At which biaxial strain in the (0001) plane does the volume per atom of ZrHfTiN3 (P3m1) reach 11.23 Å³, within 0.04 Å³? Calculations with PBEsol in VASP 6.6.1 are used to find it. Runs are possible at -3, -1.5, 0, +1.5 and +3 % only.

The search begins at 0 %, which gives 10.84 Å³.

Stretching a crystal usually gives it more volume. With the value too low, +1.5 % is the next setting, and it yields 11.03 Å³.

A straight line through the last two runs reaches the target at about +3.1 %. The nearest available setting is +3 %, which gives 11.23 Å³.

That meets the target of 11.23 Å³. Search complete.

For reference, the runs described so far, in the order they were made:

| strain (%) | volume per atom (Å³) |
|---|---|
| 0 | 10.84 |
| 1.5 | 11.03 |
| 3 | 11.23 |